### Finding a crystal with a chosen maximum zone-centre phonon frequency without LO shift among crystals that contain gallium

Question: which of 9 crystals that contain gallium reaches a maximum zone-centre phonon frequency without LO shift of 685.82 cm⁻¹, within 20.00 cm⁻¹? I answer it one calculation at a time, with PET-OMAD-S+D3(BJ) in UPET. The table gives the known mean atomic mass of every candidate.

| candidate | structure | mean atomic mass (u) |
|---|---|---|
| Al2Ga3InN6 | Cm | 38.5 |
| Ga4InSb3As2 | I-4m2 | 90.9 |
| GaInB2N4 | P-42m | 32.8 |
| YScGaN3 | P3m1 | 40.9 |
| AlGa2In3As6 | P-4m2 | 80.0 |
| GaAlP2 | R3m | 39.7 |
| AlGa2B3N6 | P-6 | 23.6 |
| YGaN2 | Pmc2_1 | 46.7 |
| Ga5As2P3 | Imm2 | 59.1 |

Previous results for crystals that contain gallium link mean atomic mass and maximum zone-centre phonon frequency without LO shift. Those with a higher mean atomic mass mostly have a lower maximum zone-centre phonon frequency without LO shift, and I choose on that basis.

1. I start with AlGa2B3N6. Its maximum zone-centre phonon frequency without LO shift comes out at 1358.50 cm⁻¹.
2. The result is above the target, so the next pick has a higher mean atomic mass. That is Ga5As2P3, with 59.1 u, and it gives 383.38 cm⁻¹.
3. Linear estimate: the target lies near a mean atomic mass of 48.1 u. The closest remaining candidate is YGaN2 (46.7 u), which gives 679.71 cm⁻¹.

This crystal fits, which ends the search.